Which of 11 crystals that contain nitrogen has a shear modulus of 62 GPa, within 4 GPa? We calculate the shear modulus with PET-MAD-S 1.6 in UPET 0.3.1, one candidate at a time. The table below lists the formation energy for each candidate, taken from earlier calculations.

```
candidate  structure  formation energy (eV/atom)
ZrMoN2          C2/m                       -1.10
Ga3SbPN         P3m1                       -0.09
Al2InPN2        P3m1                       -0.59
Ti2NbMoN4       Cmmm                       -1.33
Ga2SbAsN2       P3m1                        0.23
Al4GaInN6         Pm                       -1.18
Al6As3P2N         Cm                       -0.64
YSc4N5          C2/m                       -2.14
InBiN2        P4/mmm                        0.50
Sc2InN3       I4/mmm                       -1.44
Y2Sc3N5         Immm                       -2.06
```

Earlier results for crystals that contain nitrogen show that those with a higher formation energy mostly have a lower shear modulus. We use this to guide the choice. The first candidate is Sc2InN3, and its shear modulus comes out as 131 GPa. The result is above the target. We therefore pick a crystal with a higher formation energy, Ga3SbPN (-0.09 eV/atom), and get 31 GPa. A straight line through the last two results puts the target at a formation energy of about -0.51 eV/atom. Of the remaining candidates, Al2InPN2 (-0.59 eV/atom) comes nearest, and it gives 61 GPa. That is close enough to the target of 62 GPa, so the search ends with this crystal after three runs.